**Finding the biaxial strain in its plane for a target film height in GeBiSbTe4 (single layer)**

This search concerns GeBiSbTe4 (single layer) and its film height. The target is 11.42 Å, with a tolerance of 0.02 Å. The setting to vary is the biaxial strain in its plane, and the runs use PET-MAD-S 1.6 in UPET. Runs can be carried out at 0, +1.2, +2.4 and +3.6 % and at no other settings.

The first run is at +2.4 %. It gives 11.12 Å. This is too low. With one run, the right direction is unknown. The second run uses 0 %. Its result is 11.43 Å. That meets the target of 11.42 Å. No further runs are needed.